Se (P3_121): density against share of Se replaced by S

Search over share of Se replaced by S for Se (P3_121). Goal: density = 2.657 g/cm³ within 0.200 g/cm³. Runs: PBE+D3(BJ), VASP. Runs are available only at 0, 33.3, 66.7, 83.3 and 100 %.

Start at 33.3 %. Result: 4.403 g/cm³.

Value too high. Probe at 83.3 % to find the direction: 2.774 g/cm³. This is within the tolerance around the target of 2.657 g/cm³, so the search ends here after two runs.